The task is to find the share of Sn replaced by Si at which SnO2 (rutile) has an effective electron mass of 0.24 mₑ, allowing a deviation of 0.01 mₑ. To do so, we perform calculations with LDA in Quantum ESPRESSO. It should be kept in mind that runs are possible at 0, 25, 50, 75 and 100 % and at no other settings.

The first run, at 100 %, gives 0.47 mₑ. Since the first run sat at the edge of the available settings and its value was too high, the remaining settings all lie on one side. Of these, 75 % is tried next and gives 0.38 mₑ. The last two runs define a straight line, which crosses the target at approximately 36 %. At the nearest available setting, 25 %, we obtain 0.24 mₑ. The value agrees with the target of 0.24 mₑ within the tolerance, which concludes the search after three runs.